# Search among crystals that contain nickel for a given shear modulus

The question is which of 14 crystals that contain nickel reaches a shear modulus of 75.41 GPa, with a tolerance of 3.00 GPa. Candidates are calculated individually with PBE in the unnamed plane-wave code.

For each candidate, the volume per atom from earlier calculations is given below.

| candidate | structure | volume per atom (Å³) |
|---|---|---|
| Sc2Ni3Ru3C2 | P-4m2 | 12.601 |
| FeNi4Ir2Ge | P4/mmm | 12.413 |
| NaNiO2 | C2/m | 10.243 |
| RbKNiO2 | Cmcm | 22.274 |
| MnFeNi6 | Fm-3m | 11.252 |
| Ni6Sn2C | P-62m | 12.551 |
| TiAlNi2 | Heusler | 12.824 |
| Fe5Ni4Pt | Pmmm | 11.920 |
| AlNiCu2 | F-43m | 12.091 |
| Cs2CoNiCl6 | P-3m1 | 28.235 |
| NiCu3Pt2 | P-3m1 | 13.272 |
| AlNi2O4 | spinel | 9.729 |
| NiSnPF | P4/mmm | 17.427 |
| NiPd2IrGe2 | P2_1/m | 14.942 |

The candidates are crystals that contain nickel. For such crystals that contain nickel, earlier results link a larger volume per atom with a lower shear modulus in most cases. The choice relies on this link.

FeNi4Ir2Ge is calculated first and gives 92.00 GPa. The result is too high, so the next candidate has a larger volume per atom: NiPd2IrGe2, at 14.942 Å³. It gives 41.79 GPa. Fitting a straight line to the last two points gives a target volume per atom near 13.249 Å³. NiCu3Pt2, with 13.272 Å³, is the nearest candidate left and gives 74.04 GPa. This crystal is the one that was looked for, and the search ends here.